The strain along [001] under uniaxial stress needed for a target mean nearest-neighbour distance in Ga3AlN4 (Cm)

Goal: find the strain along [001] under uniaxial stress that brings the mean nearest-neighbour distance of Ga3AlN4 (Cm) to 1.9137 Å, give or take 0.0010 Å. Method: PBEsol, code: VASP 6.6.1. The setup allows runs at -3, -1.5, 0, +1.5 and +3 % and at nothing in between.

We start at 0 % and get 1.9195 Å.

The current result is too high. It helps to recall that stretching a crystal usually moves its atoms apart. Following that, we moved to -1.5 %, with a result of 1.9131 Å.

The result lies within the tolerance, and we stop the search at this point.

The setting that would give exactly 1.9137 Å lies, by interpolation, near -1.36 %.